We want to find the strain along [010] under uniaxial stress at which MoPb2O5 (C2/m) has a band gap of 3.957 eV, give or take 0.008 eV. To find it, we run HSE06@PBE in GPAW. We took the structures as relaxed with r2SCAN and then ran the calculations on them. Runs exist for -2, -1, 0, +1 and +2 %. Those are the only settings we can pick from.

We start at 0 % and get 3.942 eV.

That's too low, but one run doesn't tell us which way to go, so we try -2 % next. It gives 3.858 eV.

That step went the wrong way, so we go to the other side, to +1 %. It gives 3.984 eV.

Here we run out of settings. The target, 3.957 eV, falls between the results for 0 % and +1 %, which sit next to each other in the list, yet both miss the tolerance. The nearest is 0 % with 3.942 eV, and a linear estimate between them puts the target at roughly +0.4 %.